### The band gap of crystals of three elements: locating a chosen value

Among 11 crystals of three elements, the aim is to find one with a band gap of 0.9 eV, within 0.1 eV, by calculating the band gap with PBE+D3(BJ) in CP2K 2026.2 for one candidate after another. Prior to the calculations, PBEsol was used to relax the crystal structures.

Each candidate's mean atomic mass is known beforehand and appears in the table below.

```
candidate  structure  mean atomic mass (u)
Si2GeN4           Pm                  26.4
RbLiSe2     P6_3/mmc                  62.6
Ga3AlAs4          Pm                  67.0
Si2Ge2C          R3m                  42.7
La2CF           R-3m                  77.2
AlGaS3            Cm                  38.6
NaLaS2      I4_1/amd                  56.5
GaB3P4         P-43m                  28.3
Cd2AsCl          R3m                  83.8
Zn3TeO6           R3                  42.0
NaBr2Cl       P4/mmm                  54.6
```

Among crystals of three elements, a higher mean atomic mass has mostly gone with a smaller band gap in earlier results, and this guides the search. To begin with, NaLaS2 is calculated and yields 2.3 eV. That is too high, so a crystal with a higher mean atomic mass comes next: La2CF, whose mean atomic mass is 77.2 u. It gives 0.0 eV. By a linear estimate from the last two results, the target corresponds to a mean atomic mass of about 69.1 u. The closest remaining candidate, Ga3AlAs4 at 67.0 u, gives 0.6 eV. On a straight line through the two latest results, the target lies near a mean atomic mass of 61.9 u. Among the remaining candidates, RbLiSe2 (62.6 u) is closest and yields 0.9 eV. The crystal thus meets the target within the tolerance, and the search ended.